**Search among crystals of space group R3m for a given minimum direct gap**

I want to find which of the 11 crystals of space group R3m reaches a minimum direct gap of 1.81 eV, within 0.06 eV. To answer this I calculate one candidate at a time with WC in Elk. The crystal structures were relaxed beforehand with PBEsol.

The mean atomic mass is already known for every candidate and is listed below.

| candidate | mean atomic mass (u) |
|---|---|
| AlBSbAs | 58.62 |
| TiSiC2 | 24.99 |
| Zn2TeS | 72.60 |
| AlGaSbAs | 73.35 |
| InBSbP | 69.59 |
| MgZnSeS | 50.18 |
| HgPbSeS | 129.71 |
| MgZnSe2 | 61.91 |
| MgHgSe2 | 95.71 |
| NaNbO3 | 32.78 |
| Tl3AsS3 | 112.03 |

Earlier results for crystals of space group R3m show that those with a higher mean atomic mass mostly have a smaller minimum direct gap. This relation guides the choice among the candidates.

The first candidate is NaNbO3, with a minimum direct gap of 3.47 eV. The value lies above the target, which points to a higher mean atomic mass. The next candidate is MgHgSe2, with 95.71 u, and it yields 0.18 eV. A linear estimate from the last two results points to a mean atomic mass near 64.53 u. The closest remaining crystal is MgZnSe2, at 61.91 u, which gives 1.53 eV. The straight line through the last two results meets the target near a mean atomic mass of 54.90 u, so I ran AlBSbAs, whose mean atomic mass of 58.62 u is the closest left. It gives 1.13 eV. With AlBSbAs the result moved away from the target. So mean atomic mass alone does not settle it, and I continue. Since the result is below the target, I picked a crystal with a lower mean atomic mass: MgZnSeS, at 50.18 u. It gives 1.83 eV. This is the crystal I was looking for, so the search ends here.